# Screening crystals of two elements for a required density

Among 11 crystals of two elements, we want the one whose density lies within 0.300 g/cm³ of 5.367 g/cm³. We calculate the density for one candidate at a time with PET-OMat-S+D3(BJ), using UPET. The mean atomic mass is already known for every candidate and is listed below.

```
candidate,structure,mean atomic mass (u)
FeS2,Pnnm,39.99
Nb3Br8,R-3m,83.45
OsSi,P2_13,109.16
GaS,P6_3/mmc,50.89
Li2O,antifluorite,9.96
NaCl,P6_3/mmc,29.22
In2O3,R-3c,55.53
SiS2,P4_2/nmc,30.74
RuSb2,Pnnm,114.86
ScN,WC type,29.48
In2Te3,Cmc2_1,122.49
```

In earlier results for crystals of two elements, candidates with a higher mean atomic mass mostly showed a higher density. That trend guides the selection here.

The calculation for Li2O, our first candidate, returns 2.145 g/cm³.

To bring the value up toward the target, we try a higher mean atomic mass. GaS, at 50.89 u, gives 3.937 g/cm³.

A straight line through the last two results suggests a mean atomic mass near 83.55 u. Nb3Br8, at 83.45 u, is the nearest remaining candidate and yields 5.350 g/cm³.

This crystal meets the target of 5.367 g/cm³ within the tolerance, so it is the one we were looking for, found after three runs.